At which pressure does ZnNiSn2 (P-3m1) have a lattice parameter a of 4.134 Å? Tolerance 0.006 Å. Runs use PET-OMat-S in UPET. The available settings are 0, 2.5, 5 and 7.5 GPa. Nothing in between can be run.

Initial setting 0 GPa. Got 4.257 Å. So far the value is too high. We know that pressure usually shortens the lattice parameters. That points to 5 GPa, which gives 4.172 Å.

From a straight line through the last two results: about 7.2 GPa. Nearest setting, 7.5 GPa, gives 4.138 Å. This meets the target of 4.134 Å. Done after three runs.